# Searching among single layers that contain bromine for a chosen minimum direct gap

We look for a crystal with a minimum direct gap of 4.483 eV, within 0.200 eV, among 11 single layers that contain bromine. Each candidate is calculated separately with PBE+D3(BJ), using VASP 6.6.1. Previous calculations supply the mean nearest-neighbour distance of all candidates, as shown in the table below.

\begin{tabular}{lr}
\hline
candidate & mean nearest-neighbour distance (Å) \\
\hline
As4P3Br3 & 2.50 \\
SrIBr & 3.14 \\
ScNbP2Br2 & 2.51 \\
Bi2Sb2As3Br3 & 2.69 \\
MgBr2 & 2.68 \\
ZrAsBr & 2.69 \\
WPBr & 2.51 \\
GaCuBr4 & 2.56 \\
ScAgBr4 & 2.68 \\
MgZnBr4 & 2.64 \\
CdBr2 & 2.80 \\
\hline
\end{tabular}

The search is guided by a trend seen in earlier results for single layers that contain bromine, where a larger mean nearest-neighbour distance mostly comes with a larger minimum direct gap.

The first candidate is ScNbP2Br2, and its minimum direct gap comes out as 1.189 eV.

The result lies below the target, so the next choice is Bi2Sb2As3Br3, with a larger mean nearest-neighbour distance of 2.69 Å. This gives 0.495 eV.

The calculation for Bi2Sb2As3Br3 did not follow the rule of thumb, as its result lies further from the target. The mean nearest-neighbour distance is thus only a rough guide, and the search proceeds. As the result falls short of the target, we turn to a crystal with a larger mean nearest-neighbour distance, namely SrIBr (3.14 Å), which yields 4.491 eV.

That value is close enough to the target of 4.483 eV, so this crystal is the one sought.